At what biaxial strain in the (0001) plane does Al3InO6 (R3) have a volume per atom of 9.444 Å³, within 0.030 Å³? This is determined by calculation, using MACE-MPA-0 in MACE 0.3.16. Only the settings -2, -1, 0, +1 and +2 % are available for calculation.

We began at +1 %, which gives 9.836 Å³. The value so far is too high. Since stretching a crystal usually gives it more volume, the next setting is −1 %, on the side this indicates. It gives 9.568 Å³. A straight line through the last two runs reaches the target at about −1.9 %. The nearest available setting is −2 %, which gives 9.437 Å³. The value falls within tolerance, which concludes the search after three runs.